The aim is the strain along [100] under uniaxial stress giving Na4ZnFe3As4 (Pmm2) a volume per atom of 19.04 Å³, within 0.01 Å³, found by PBE calculations in VASP 6.6.1. Results are available solely for -0.5, 0, +0.5 and +1 %.

Initially, at 0 %, the value is 19.00 Å³. The result is too low, and because stretching a crystal usually gives it more volume, the correction points toward +1 %. The run there gives 19.07 Å³.

By a straight line through the two latest runs, the target lies at about +0.57 %, so +0.5 % is next, giving 19.04 Å³. As this lies within the tolerance, no further runs are needed. The search took three runs.